Which of the crystals that contain hafnium has the wanted density of states near the Fermi level

The task is to pick from 10 crystals that contain hafnium the one whose density of states near the Fermi level is 0.475 states/eV per atom, to within 0.040 states/eV per atom. Each candidate in turn is calculated with PBE, using FLEUR. The structures were relaxed beforehand with PBEsol. The mean atomic mass is already known for each candidate.

```
candidate,structure,mean atomic mass (u)
Hf3Ta2,P3m1,179.47
Hf2Nb2C3,I4/mmm,82.69
Hf2TiTaN4,Cmmm,80.23
Hf2Ge,I4/mcm,143.20
ZrHfRe2W2,Imm2,168.30
HfTa3,Cmmm,180.33
Hf2Ni,I4/mcm,138.56
Zr2HfTaSi4,Pmmm,81.78
Hf2RuC,P6_3/mmc,117.52
Hf2MoN3,P-3m1,82.49
```

Among crystals that contain hafnium, those with a higher mean atomic mass mostly have a higher density of states near the Fermi level, according to earlier results. The search follows this. Hf2RuC is tried first. Its density of states near the Fermi level is 0.621 states/eV per atom. We need to come down, so we choose Hf2Nb2C3, whose mean atomic mass is lower, at 82.69 u. This gives 0.629 states/eV per atom. With Hf2Nb2C3, the value moved away from the target. So the mean atomic mass does not settle the result by itself. We keep searching. Since the value is too high, the next candidate has a lower mean atomic mass. That is Hf2TiTaN4, with 80.23 u. Its result is 0.399 states/eV per atom. The result falls short of the target, so a higher mean atomic mass is needed. Hf2MoN3 has 82.49 u and gives 0.444 states/eV per atom. This crystal fits. No further candidate is needed.